### Finding the share of In replaced by Al that gives GaInSb2 (P3m1) a chosen Debye temperature

The question here is at which share of In replaced by Al the Debye temperature of GaInSb2 (P3m1) reaches 203.80 K, within 2.00 K. We answer it with PET-OMAD-S calculations in UPET 0.3.1. Keep in mind that runs are possible only at 0, 33.3, 66.7 and 100 %, and at no other setting.

First we try 33.3 %. The result is 216.74 K. The value is above the target, and one point doesn't show us the direction. A second run at 66.7 % gives 234.26 K. If we draw a straight line through the last two points, it hits the target near 9 %. So we run at 0 %, the closest available setting, and get 204.50 K. This is close enough to 203.80 K, and we can stop after three runs.

Here are all the runs described above, in the order they were made.

<table>
<tr><th>share replaced (%)</th><th>elastic Debye temperature (K)</th></tr>
<tr><td>33.3</td><td>216.74</td></tr>
<tr><td>66.7</td><td>234.26</td></tr>
<tr><td>0</td><td>204.50</td></tr>
</table>